We look for a maximum atomic spin moment of 3.8 μB, to within 0.1 μB, among 10 crystals of space group Fm-3m that contain tin, calculating the candidates one by one with r2SCAN in VASP.

Before starting, we gather the volumes per atom of the candidates from earlier calculations, as shown in the table below.

| candidate | volume per atom (Å³) |
|---|---|
| Mn3Sn | 16.257 |
| Fe3Sn | 13.718 |
| MnNi6Sn | 11.969 |
| Ba2RuSnO6 | 13.595 |
| Sr2RuSnO6 | 12.874 |
| Ni20Sn3B6 | 10.223 |
| TiSnH6 | 13.015 |
| Sr2CrSnO6 | 12.318 |
| CoSnF6 | 15.796 |
| AlFe6SnC2 | 11.384 |

Earlier results for crystals of space group Fm-3m that contain tin show that those with a larger volume per atom mostly have a larger maximum atomic spin moment, and we use this to guide the choice. Our first choice is Fe3Sn. Its maximum atomic spin moment is 2.8 μB. Too low, so we move to a larger volume per atom and try CoSnF6 (15.796 Å³). Its result is 2.8 μB. The result is below the target, so we pick a crystal with a larger volume per atom. Mn3Sn, at 16.257 Å³, gives 3.8 μB. Its value matches the target of 3.8 μB within the tolerance, so this is the crystal the search was meant to find.